## The band gap of crystals that contain lead and the selection of a candidate

We looked for a crystal with a band gap of 0.36 eV, within 0.08 eV, among 10 crystals that contain lead. Each candidate was calculated in turn with PBEsol+D3(BJ) in GPAW. The crystal structures had been relaxed beforehand with PBE+D3(BJ). The values of the mean atomic mass, known in advance for each candidate, are collected below.

| candidate | structure | mean atomic mass (u) |
|---|---|---|
| PbI2 | P6_3mc | 153.67 |
| SnPb3I8 | P-3m1 | 146.29 |
| Sn3PbI8 | P-3m1 | 131.54 |
| GePbCS | P3m1 | 80.98 |
| CdPb3O4 | P4mm | 99.75 |
| SnPbP2 | R3m | 96.96 |
| SnPbI4 | P2/m | 138.92 |
| PbI2 | CdI2 type | 153.67 |
| SnPbSbP | R3m | 119.66 |
| SnPbSb2 | R3m | 142.36 |

The selection was guided by earlier results for crystals that contain lead, in which the band gap was mostly larger where the mean atomic mass was higher.

1. The search began with PbI2 (P6_3mc), which gave 2.07 eV.
2. Too high a value led to SnPbP2, whose mean atomic mass of 96.96 u was lower. The calculation gave 0.38 eV.

It was thus the crystal that had been looked for, with a result matching the target of 0.36 eV.